Search over biaxial strain in the (0001) plane for LiMgMn3ZnO8 (R3m). Goal: volume per atom = 9.486 Å³ within 0.010 Å³. Runs: PBEsol, Quantum ESPRESSO. Runs are available only at -2.25, -1.5, -0.75 and 0 %.

At 0 %: 9.768 Å³. Because stretching a crystal usually gives it more volume, a value that is too high calls for a step toward -0.75 %. Run at -0.75 %: 9.673 Å³. Estimate by straight line: -2.23 %. Next run at -2.25 %: 9.485 Å³. This is within the tolerance around the target of 9.486 Å³, so the search ends here after three runs.